Among 12 sheets that contain selenium, the search looks for one whose electron affinity comes to 4.174 eV, give or take 0.050 eV, calculating candidates one by one with LDA in SIESTA 5.4.2. All values refer to crystal structures that were relaxed beforehand with PBE+D3(BJ). Earlier calculations already provide the band gap of each candidate, listed in the table below.

| candidate | form | band gap (eV) |
|---|---|---|
| Ga8Se7S | single layer | 2.01 |
| Al2SeS | turned 180°, Se over S | 1.69 |
| HfPtSe4 | 2 layers | 0.39 |
| PtSe2 | single layer | 1.37 |
| BiSbSe3 | single layer | 0.69 |
| Ga3Te2Se | 2 layers | 1.29 |
| Mo2SeS3 | single layer | 1.72 |
| GaSe | 2 layers | 1.38 |
| Pt4SnSe10 | 2 layers | 0.30 |
| Bi2Se3 | single layer | 0.89 |
| ZrHfSnSe6 | 2 layers | 0.24 |
| PtSnSe2S2 | 3 layers | 0.36 |

Earlier results for sheets that contain selenium offer a useful guide: among them, a larger band gap mostly goes with a smaller electron affinity. That pattern shapes the choice of which candidate to try.

First in line is Al2SeS, with a calculated electron affinity of 4.104 eV.

The result falls short, which calls for a crystal with a smaller band gap. The choice falls on GaSe, at 1.38 eV, and the calculation gives 4.162 eV.

The result sits close enough to the target to settle the matter, and the search ends with this crystal after two runs.